**Matching a wanted effective electron mass within crystals of space group Pm**

Among 11 crystals of space group Pm, one is sought whose effective electron mass is 0.32 mₑ within 0.02 mₑ. Calculations with PBE in ABINIT are run on one candidate after another.

We have the minimum direct gap for all candidates from earlier calculations. They are listed here.

| candidate | minimum direct gap (eV) |
|---|---|
| Si5GeN8 | 4.06 |
| AlGa3In4N8 | 0.44 |
| Si2GeSn3N8 | 1.21 |
| Cs2SnPbBr3Cl3 | 1.42 |
| Mg3PbTe2Se2 | 1.81 |
| Al3GaP2N2 | 0.76 |
| Cd4Te2SeS | 0.33 |
| KNaTe2H2 | 2.14 |
| Al2GaBN4 | 3.22 |
| Al3BP2N2 | 0.76 |
| Y3Sc4GaN8 | 0.39 |

For crystals of space group Pm, the minimum direct gap and the effective electron mass have mostly risen together in earlier results. So we pick candidates with that in mind. The first candidate is Cs2SnPbBr3Cl3. Its effective electron mass comes out at 0.22 mₑ. That is below the target. A crystal with a larger minimum direct gap should help, so KNaTe2H2 (2.14 eV) is next, giving 0.30 mₑ. This is the crystal we were looking for, so the search stops here.